At which biaxial strain in the (100) plane does WMoSeS3 (Cm) reach a band gap of 0.3 eV, within 0.1 eV? We settle this with r2SCAN+rVV10 calculations done in VASP. The crystal structures were relaxed beforehand with PBE+D3(BJ), a different method from the one used for these values. The calculations can be done at -3, -1.5, 0, +1.5 and +3 % and at no other settings.

The search begins at 0 %, with a result of 0.8 eV. Too high, and with one run we do not know in which direction to change the setting. The second run, at -1.5 %, gives 0.9 eV. That moved away from the target, so we turned around and ran +1.5 %, which gives 0.6 eV. Taking a straight line through the last two runs, we expect the target near +4.5 %. The run at +3 %, the nearest setting available, gives 0.3 eV. This result is inside the tolerance, so the search is complete.